For Zr3Hf3Al2N2 (Amm2), which biaxial strain in the (100) plane gives a volume per atom of 17.518 Å³? A result within 0.040 Å³ counts. We find out with PBEsol in VASP. Pick from 0, +1.2, +2.4 and +3.6 %. Those are the only settings we can run.

At +1.2 %, the first run gives 16.972 Å³.

With the value too low, we look to what we know: stretching a crystal usually gives it more volume. This points to +3.6 %, which gives 17.514 Å³.

The search ends here, after two runs, since this result meets the target within the tolerance.